One at a time, 11 crystals that contain aluminium are calculated with rSCAN in VASP 6.6.1 until one reaches an effective hole mass of 0.676 mₑ, within 0.040 mₑ.

For each candidate, the minimum direct gap from earlier calculations is as follows:

```
candidate           minimum direct gap (eV)
AlGaAg2O4 (C2/m)                       1.68
Al3As2P (P3m1)                         2.70
Al3SbAs2 (P3m1)                        1.14
Al4Bi2SbAs (P-42m)                     0.66
Al2GaInSb4 (R3m)                       0.36
TaAlSn2O6 (P4/mmm)                     1.49
ScAlN2 (R-3m)                          3.00
YAlO3 (R3m)                            3.03
AlGa2P3 (Imm2)                         2.29
Al3Ga3In2N8 (Pm)                       1.50
AlP (zinc blende)                      3.90
```

Earlier results for crystals that contain aluminium show that a larger minimum direct gap mostly goes with a larger effective hole mass. This guides the choice. Candidate one is Al3SbAs2, at 0.253 mₑ. Since the result lies below the target, AlGaAg2O4 comes next, with a larger minimum direct gap of 1.68 eV. Its value is 1.135 mₑ. Linear estimate: a minimum direct gap of about 1.40 eV. Nearest remaining candidate: TaAlSn2O6, at 1.49 eV, giving 0.382 mₑ. This is too low, so the next candidate has a larger minimum direct gap: Al3Ga3In2N8, at 1.50 eV. It gives 0.674 mₑ. This crystal fits the target, and no further candidates are needed.